Using PET-OMAD-S in UPET, I searched for the pressure at which the lattice parameter a of CdTe (zinc blende) equals 6.50 Å, within a tolerance of 0.01 Å. The calculations can only be carried out at 0, 1, 2, 3 and 4 GPa, so the answer is limited to these settings.

The calculation at 2 GPa, the first of the series, gave 6.40 Å. With the result too low, I relied on the fact that pressure usually shortens the lattice parameters. That points towards 1 GPa, which gave 6.44 Å. A linear estimate based on the last two runs gives about -0.5 GPa, so I took the nearest available setting, 0 GPa. It gave 6.50 Å. With this result the target is met within the tolerance, after three runs.